**Mean nearest-neighbour distance of Ga3InO6 (R3) as a function of biaxial strain in the (0001) plane**

This entry determines the biaxial strain in the (0001) plane at which Ga3InO6 (R3) attains a mean nearest-neighbour distance of 1.9484 Å, within a tolerance of 0.0010 Å. The calculations use PET-OMAD-S and were run in UPET 0.3.1. Calculations can be performed only at the following settings: -2.4, -1.6, -0.8 and 0 %.

The initial run is made at 0 %. It gives 1.9552 Å. The value obtained so far is too high. Since stretching a crystal usually moves its atoms apart, the next run is made at -1.6 %, which gives 1.9410 Å. A straight line through the last two runs reaches the target at about -0.77 %. The nearest available setting is -0.8 %, which gives 1.9478 Å. The deviation from the target is within the tolerance, and the search ends here.